## The biaxial strain in the (0001) plane required for a given Fermi velocity of PtTe (R-3m)

The question considered here is at which biaxial strain in the (0001) plane the Fermi velocity of PtTe (R-3m) reaches 8.18 ×10⁵ m/s, to within 0.02 ×10⁵ m/s. It is answered by calculations with PBE+D3(BJ) in GPAW 26.7.0. The available settings are restricted to -1, 0, +1 and +2 %, and no intermediate values can be computed.

A first calculation at 0 % yields 8.29 ×10⁵ m/s. The result lies above the target. To establish which way to move, a second run is made at +2 %, yielding 8.14 ×10⁵ m/s. On a linear estimate from the preceding two runs, the target should be met near +1.5 %. The next run is at +1 %, the nearest setting available, and gives 8.23 ×10⁵ m/s. Between the adjacent settings +1 % and +2 % the result passes the target of 8.18 ×10⁵ m/s, yet neither falls within the tolerance. Interpolating linearly gives about +1.6 % as the point where the target would be reached. Of the two, +2 % comes closest, at 8.14 ×10⁵ m/s.